The biaxial strain in the (0001) plane is to be found at which SiGe3 (P3m1) has an in-plane stress of -1.73 GPa, within 0.30 GPa. Calculations are done with LDA in the unnamed code. Only the settings -1.5, -0.75, +0.75 and +1.5 % can be used for runs.

The search begins at +1.5 %, which gives 2.69 GPa. The value so far is too high. Since more stretching needs more tensile stress, +0.75 % was run next. It gave 1.42 GPa.

The step went the right way and fell short, so -1.5 % is tried next. It gives -3.13 GPa. A straight line through the last two runs reaches the target at about -0.81 %. The nearest available setting, -0.75 %, gives -1.52 GPa. The target is reached within the tolerance, and the search is stopped.